Among 11 crystals that contain tantalum, which one reaches a density of states near the Fermi level of 0.21 states/eV per atom within 0.03 states/eV per atom? The density of states near the Fermi level is calculated for a single candidate at a time, using LDA in SIESTA. The table below gives the mean nearest-neighbour distance for each candidate, as obtained in earlier calculations.

```
candidate           mean nearest-neighbour distance (Å)
TaCo2Ir (P4/mmm)                                  2.589
LiTaS3 (Amm2)                                     2.288
Ta2VCN2 (Amm2)                                    1.986
TaReSe4 (P2/m)                                    2.546
Zr2TaWSi4 (Pm)                                    2.534
Hf2TaWC4 (C2/m)                                   2.208
Ta2W (P-3m1)                                      2.759
TaNbCo6 (P4/mmm)                                  2.513
TaVH2S6 (R3)                                      1.933
TaAl2Cu (P4/mmm)                                  2.693
Ba2TaAsO6 (P4/mmm)                                2.155
```

Previous results for crystals that contain tantalum point to a simple trend, in which those with a larger mean nearest-neighbour distance mostly also have a higher density of states near the Fermi level. The choice of candidates follows this trend.

The first candidate is TaCo2Ir, and its density of states near the Fermi level comes out as 0.81 states/eV per atom. The value is too high. Ta2VCN2 has a smaller mean nearest-neighbour distance, namely 1.986 Å, so it comes next, giving 0.20 states/eV per atom. So this is the crystal in question, and no further candidates need to be checked.